Here the mean nearest-neighbour distance of ZnSiN2 (R3m) should come out at 1.764 Å, within 0.001 Å. The unknown is the biaxial strain in the (0001) plane. We search for it with SevenNet-l3i5+D3(BJ) runs in SevenNet 0.13.0. Calculations can be run at -4.5, -3, -1.5 and 0 %, and at no other setting.

A first calculation at −1.5 % gives 1.772 Å.
So far the value is too high. Since stretching a crystal usually moves its atoms apart, the search moves to −4.5 %. The result is 1.757 Å.
On a straight line through the last two results, the target lies at about −3.1 %. At −3 %, the nearest available setting, we get 1.764 Å.
The result falls within the tolerance. No further runs are needed.